### Search among crystals of space group R-3m for a set density

Among 8 crystals of space group R-3m, we look for a density of 7.084 g/cm³ within 0.080 g/cm³, calculating one candidate after another with PBEsol in VASP 6.6.1.

The mean atomic masses of the candidates, known in advance, are:

```
candidate   mean atomic mass (u)
HfTiS4                      59.1
SnPb4S5                    110.8
HoScSb2                    113.4
Sn5TeSe2S2                  94.3
Co2Ni3Si10                  38.3
Bi2P2S3                     82.3
CaPbS2                      77.8
Co4NiSi10                   38.4
```

For crystals of space group R-3m, earlier results link a higher mean atomic mass to a higher density in most cases. Candidates are picked with this in mind.

We begin with Bi2P2S3, which gives 6.512 g/cm³.

Too low. The next choice is Sn5TeSe2S2, whose mean atomic mass of 94.3 u is higher, and its result is 6.002 g/cm³.

Contrary to the rule of thumb, the result for Sn5TeSe2S2 is further from the target. So the mean atomic mass does not fully determine the outcome. The search goes on. Since the value is below the target, we turn to HoScSb2, with a higher mean atomic mass of 113.4 u. It returns 7.087 g/cm³.

The result is close enough to 7.084 g/cm³, and this crystal completes the search.